At which pressure does the lattice parameter c of ZrH2 (I4/mmm) reach 4.1760 Å, give or take 0.0100 Å? Calculations with PBEsol in Quantum ESPRESSO can answer that. Results can be obtained for 0, 5, 10 and 15 GPa and nothing in between.

The search opens at 15 GPa, with a result of 4.1128 Å. With the current value too low, we can use a simple physical fact. Pressure usually shortens the lattice parameters. Following this, the search moves to 10 GPa and obtains 4.1791 Å. At 10 GPa the value is 4.1791 Å, close enough to 4.1760 Å. The search took two runs. If we interpolate between the runs, exactly 4.1760 Å falls at about 10.23 GPa.